## Searching among crystals that contain titanium for a chosen formation energy

Using GPAW with PBEsol, we calculate the formation energy of 13 crystals that contain titanium one at a time, until one reaches −2.84 eV/atom within 0.10 eV/atom. For reference, we list the mean nearest-neighbour distance of each candidate. These values come from earlier calculations.

```
candidate            mean nearest-neighbour distance (Å)
LaTiSi2 (Pmn2_1)                                   2.615
TiNb2VO8 (Pmmm)                                    1.985
TiCd2 (P6_3/mmc)                                   2.830
HfTi3Nb2N6 (P4/mmm)                                2.108
TiSi3O8 (P2/m)                                     1.806
HfTi2TaO8 (Cmmm)                                   1.994
Ti2Ru3Mo (P4/mmm)                                  2.618
Ti3VO8 (Immm)                                      1.929
TiVC (P3m1)                                        2.048
Ti2CN (Cmmm)                                       2.116
Ti3Pd5 (P4/mmm)                                    2.647
HfTiW2Si8 (Amm2)                                   2.518
Sr2HfTiO6 (P4/mcc)                                 2.106
```

For crystals that contain titanium, earlier results suggest a simple trend: the mean nearest-neighbour distance and the formation energy tend to rise together, so a larger mean nearest-neighbour distance mostly means a higher formation energy. We let this trend guide the search.

1. For HfTi3Nb2N6, the first crystal we calculate, the formation energy is −1.65 eV/atom.
2. That lies above the target, so we look for a smaller mean nearest-neighbour distance. The choice is TiSi3O8, whose mean nearest-neighbour distance is 1.806 Å, and the result is −2.78 eV/atom.

That matches the target of −2.84 eV/atom, so this is the crystal we wanted, and the search is complete after two runs.